# Searching among crystals that contain magnesium for a target effective electron mass

The target is an effective electron mass of 0.28 mₑ, within 0.02 mₑ, among 14 crystals that contain magnesium. Calculations with LDA in Quantum ESPRESSO 7.5 were done for one candidate at a time. Prior to the calculations reported here, each structure was relaxed with PBEsol. For each of the candidates, the minimum direct gap is known from previous calculations. These values are given below.

| candidate | minimum direct gap (eV) |
|---|---|
| Mg3CdS4 (P-43m) | 2.49 |
| MgZnO2 (I-42d) | 1.98 |
| MgZnTl2H6 (Fm-3m) | 0.66 |
| MgTe (wurtzite) | 2.27 |
| Mg3AsP (Pmm2) | 1.09 |
| Mg2GeO4 (spinel) | 3.23 |
| MgCdSe2 (P3m1) | 1.14 |
| MgSnO3 (R-3) | 2.89 |
| MgBe2N2 (P-3m1) | 5.16 |
| MgS (zinc blende) | 3.22 |
| Mg4H7F (Amm2) | 4.43 |
| MgZn6HgS8 (P3m1) | 0.96 |
| MgZrAl2O6 (P4/mmm) | 2.66 |
| MgZn2Cd3S6 (P3m1) | 1.22 |

Earlier results for crystals that contain magnesium show that those with a larger minimum direct gap mostly have a larger effective electron mass, and this was used to guide the choice of candidates.

I began with MgZrAl2O6, which gives 0.66 mₑ.

As this is too high, a crystal with a smaller minimum direct gap was needed, and MgZnTl2H6, at 0.66 eV, gives 0.24 mₑ.

A linear estimate based on the last two results suggests a minimum direct gap of about 0.85 eV. Of the remaining crystals, MgZn6HgS8 (0.96 eV) lies nearest to this, and its result is 0.17 mₑ.

This is further from the target than before, despite the minimum direct gap of MgZn6HgS8, so the minimum direct gap alone cannot guide the search. I carried on nonetheless. Since the result is too low, I moved to MgZnO2, whose minimum direct gap is larger at 1.98 eV, and this gives 0.27 mₑ.

This is close enough to 0.28 mₑ to meet the tolerance, so this crystal is the one that was wanted.